Calculations with PET-MAD-S 1.6 in UPET 0.3.1 are used to find the biaxial strain in the (100) plane at which the in-plane stress of PbZrO3 (Amm2) matches 2.794 GPa, with a tolerance of 0.800 GPa. Runs were possible at -3, -1.5, +1.5 and +3 % only, and the discussion below is confined to these settings.

The search begins at -3 %, where the result is -9.713 GPa. At -1.5 %, the calculation gives -4.297 GPa. This setting was selected because the preceding value was too low and because more stretching needs more tensile stress. Drawing a straight line through the two most recent results, the target would be met at approximately +0.5 %. The calculation is therefore made at +1.5 %, the nearest available setting, and gives 3.304 GPa. As this value is within the tolerance of the target, the search is concluded, having required three runs in total.